Among 10 crystals of space group P-1, one with a density of 1.907 g/cm³, within 0.040 g/cm³, is sought. Each candidate gets its own HSE06+D3 calculation in VASP. For guidance, the known mean atomic mass of all candidates:

\begin{tabular}{lr}
\hline
candidate & mean atomic mass (u) \\
\hline
C4S3Cl4 & 26.0 \\
H2C9S2N2Cl2 & 16.1 \\
H3C4S2NO & 13.2 \\
CdH14C14N2Cl2O & 12.0 \\
ZrHfTi2S8 & 51.8 \\
TeH5C9ClO & 17.2 \\
ZnH14C14N2Cl2O & 10.7 \\
AsH2C8SF3 & 17.5 \\
HgH14C14N2Cl2O & 14.6 \\
H2C9S2I2N2 & 26.8 \\
\hline
\end{tabular}

In crystals of space group P-1, mean atomic mass is a useful guide, since earlier results mostly pair a higher mean atomic mass with a higher density.

A first calculation for AsH2C8SF3 gives 2.225 g/cm³. That is too high, so the next candidate should have a lower mean atomic mass: CdH14C14N2Cl2O, with 12.0 u, which gives 1.781 g/cm³. A linear estimate from the last two results points to a mean atomic mass near 13.6 u. The closest remaining candidate is H3C4S2NO, at 13.2 u, which gives 1.719 g/cm³. For H3C4S2NO the value moved away from the target, against the rule of thumb. The mean atomic mass alone does not decide, and the search continues. To raise the result, the next crystal has a higher mean atomic mass: H2C9S2N2Cl2, at 16.1 u. Its calculation gives 1.877 g/cm³. That matches the target of 1.907 g/cm³ within the tolerance. Search done after four runs.